The aim was to find which of 10 crystals of space group R3m had a band gap of 1.063 eV, within 0.200 eV. The band gap was calculated with HSE06@PBE in GPAW 26.7.0 for one candidate at a time. The calculations used structures that had previously been relaxed with PBEsol. The candidates are listed below together with their mean atomic mass, which was known in advance.

```
candidate    mean atomic mass (u)
CdPbSe2                     119.4
Li3NbTeS3                    42.2
HfGe2N4                      54.3
CdSnSe2                      97.3
In2BrN                       80.9
Rb2TeBr3Cl3                  71.6
CsKZnS2O6                    36.1
BaMgSO                       52.4
LiCNO                        12.2
BeCdSeS                      58.1
```

Among crystals of space group R3m, a higher mean atomic mass had been found mostly to go with a smaller band gap in earlier results. The search made use of this trend.

1. The first candidate was LiCNO, whose band gap came out as 6.217 eV.
2. As the value exceeded the target, the next candidate was CdSnSe2, whose mean atomic mass was higher at 97.3 u. The result was 1.072 eV.

This crystal satisfied the requirement of 1.063 eV, and the search closed after two runs.